We look for the biaxial strain in the (0001) plane at which FeCo3S8 (R-3) has an in-plane stress of 5.0 GPa, within 0.5 GPa, using PET-OMat-S in UPET. Only the settings -2, -1, +1 and +2 % are available for runs.

The search begins with a run at -1 %, which gives -2.8 GPa. Our value is too low. It is known that more stretching needs more tensile stress. Following that, we try +1 % and obtain 2.6 GPa. A straight line through the last two runs reaches the target at about +1.9 %. The nearest available setting is +2 %, which gives 5.0 GPa. This is within the tolerance, so the search ends here.

All of the runs mentioned so far are collected below in the order they were made.

\begin{tabular}{lr}
\hline
strain (\%) & in-plane stress (GPa) \\
\hline
-1 & -2.8 \\
1 & 2.6 \\
2 & 5.0 \\
\hline
\end{tabular}